**Dependence of the surface energy of Si3Pb2C5 (C2) on thickness of a film with (100) faces**

Question: at which thickness of a film with (100) faces does the surface energy of Si3Pb2C5 (C2) reach 1.359 J/m², within 0.008 J/m²? The answer is obtained from PET-OMat-S calculations in UPET. Calculations are available only at 3.7, 7.5, 11.2 and 15 Å.

At 15 Å, the calculation yields 1.386 J/m².

Run 1 was placed at a boundary setting and returned a value above the target. All remaining candidates lie on one side of it. The next run, at 7.5 Å, returned 1.282 J/m².

The target lies between the results at 7.5 Å and 15 Å, so the next run is at 11.2 Å, between the two. It gives 1.363 J/m².

This meets the target within the tolerance. No further runs were made.